**A target minimum direct gap for BaTiO3 (R3m) and the biaxial strain in the (0001) plane that yields it**

This search concerns BaTiO3 (R3m). We want its minimum direct gap to come to 4.95 eV, within 0.03 eV, by choosing the biaxial strain in the (0001) plane. Each setting is calculated with GLLB-SC in GPAW 26.7.0. These calculations start from structures relaxed with PBE. Only a fixed set of settings is available. These are -2.4, -1.2, 0, +1.2 and +2.4 %.

We start at 0 %. The result is 4.88 eV. The value falls short of the target. A second run is needed to see the trend. At +1.2 % we get 4.96 eV. 4.96 eV at +1.2 % is within the tolerance. The search is complete after two runs. An interpolation between the runs puts exactly 4.95 eV at about +1.05 %.